I want to know at which biaxial strain in the (0001) plane the volume per atom of SiC (R3m) reaches 10.200 Å³, within 0.020 Å³. I answer this with PET-MAD-S 1.6+D3(BJ) calculations in UPET. The available runs cover -1.5, -1, -0.5 and 0 % and nothing in between.

My first calculation is at -1.5 %. It gives 9.967 Å³.

At this point the value was too low, and it is known that stretching a crystal usually gives it more volume. Following that, I tried -1 %, which gave 10.057 Å³.

Drawing a straight line through the last two results puts the target at about -0.21 %. At 0 %, the nearest setting I can use, the result is 10.239 Å³.

The target lies between the results at -1 % and 0 %, so I run -0.5 %, between them. It gives 10.148 Å³.

Neither -0.5 % nor 0 % gives a result within the tolerance, although these neighbouring settings bracket the target of 10.200 Å³. 0 % is the closer of the two, with 10.239 Å³. If the value changes linearly between them, the target lies at about -0.21 %.

All runs described above are listed below in the order I made them.

| strain (%) | volume per atom (Å³) |
|---|---|
| -1.5 | 9.967 |
| -1 | 10.057 |
| 0 | 10.239 |
| -0.5 | 10.148 |